We calculate the band gap of 11 crystals of space group R3 one by one with PBEsol in GPAW 26.7.0 until one reaches 3.698 eV within 0.100 eV. For the structures, we rely on a prior relaxation with r2SCAN. The mean atomic mass of each candidate is already known and appears in the following table.

```
candidate	mean atomic mass (u)
Ni4Si3Ge	49
Li2TaNbO6	38
YSc2InO6	39
LiTa2AgO6	57
LiTa2AgS6	67
Co4Se3S5	53
MgBe4Au3	81
Co4Se5S3	61
Cd2Ge2I3N3	79
Mg2TiSnO6	31
NaHf2BiO6	68
```

Among crystals of space group R3, a higher mean atomic mass mostly goes with a smaller band gap, according to earlier results. The search uses this to pick the next candidate.

We begin with Cd2Ge2I3N3, which gives 0.000 eV. This is too low, so we turn to a crystal with a lower mean atomic mass: YSc2InO6, with 39 u, which gives 3.639 eV. This crystal meets the target of 3.698 eV, and the search stops.